We want the share of S replaced by Se at which PbS (rock salt) has a maximum zone-centre vibration frequency of 109 cm⁻¹. A tolerance of 1 cm⁻¹ is allowed. The runs use PBEsol in VASP 6.6.1. Runs are possible only at 0, 25, 50, 75 and 100 %.

The first run is at 0 %. It gives 117 cm⁻¹.

The first run used the setting at one end of the range, and its value came out too high. Only settings on one side remain, so 25 % is next. It gives 109 cm⁻¹. The tolerance is met, and no further run is needed.